For Al3B4N7 (Cm), the aim is a volume per atom of 10.170 Å³, within 0.070 Å³. The question is what pressure gets there, and r2SCAN+rVV10 calculations in VASP answer it. Here the choice is restricted: a run can be set up at 0, 2, 4, 6 and 8 GPa, but nowhere else.

The search opens at 8 GPa, with a result of 9.299 Å³. The result so far is too low, and physics points the way: pressure lowers the volume per atom. Moving accordingly to 4 GPa gives 9.818 Å³. By a linear estimate from the last two runs, the target lies near 1.3 GPa. The run at 2 GPa, the nearest setting available, gives 10.177 Å³. That is within the tolerance, so the search ends after three runs.